**Search across crystals that contain cadmium for a given effective hole mass**

The aim is to find, among 8 crystals that contain cadmium, one with an effective hole mass of 0.18 mₑ within 0.01 mₑ. Candidates are calculated one by one using PBE in VASP.

The band gap of each candidate is known from earlier calculations and is listed below.

\begin{tabular}{lrr}
\hline
candidate & structure & band gap (eV) \\
\hline
BaCd2AsP & P4mm & 0.34 \\
Cd7Te2Se2S3 & Imm2 & 0.35 \\
CsYCdTe2Se & Cmcm & 1.55 \\
ZnCd3Se4 & Pmm2 & 0.57 \\
Zn3Cd5S8 & Cm & 1.22 \\
Zn2Cd2HgSe4S & Cm & 0.33 \\
MgZnCdO3 & Imm2 & 0.76 \\
Zn2CdHg2S5 & Imm2 & 0.55 \\
\hline
\end{tabular}

In earlier results for crystals that contain cadmium, crystals whose band gap is larger mostly have an effective hole mass that is larger as well. This trend steers the search. The calculation for Zn2Cd2HgSe4S, the first candidate, yields an effective hole mass of 0.11 mₑ. As the value falls short of the target, a crystal with a larger band gap is chosen next. This is Zn2CdHg2S5, at 0.55 eV, and the result is 0.22 mₑ. Too high. The next choice is Cd7Te2Se2S3, whose band gap of 0.35 eV is smaller, and it yields 0.16 mₑ. After three runs, the workflow stops without finding a suitable crystal. The rule that guided the search, taken together with the values obtained, places the required band gap between 0.35 eV and 0.55 eV. No untried candidate lies within that interval. The nearest value came from Cd7Te2Se2S3, with 0.16 mₑ.